We asked at which strain along [0001] under uniaxial stress the uniaxial stress of ScAlO3 (R32) reaches −2.351 GPa, to within 0.600 GPa, and answered this with PET-OMat-S calculations in UPET 0.3.1. Runs could be performed only at -2.4, -1.2, +1.2 and +2.4 %.

The first run, at −2.4 %, gives −5.920 GPa.

At this point the value is too low. It is known that more stretching needs more tensile stress. Following this, we chose +1.2 %, which gives 3.058 GPa.

Fitting a straight line to the last two points gives an estimate of about −1.0 %. The next run is at the nearest available setting, −1.2 %, and gives −2.447 GPa.

The result falls within the tolerance, which completes the search after three runs.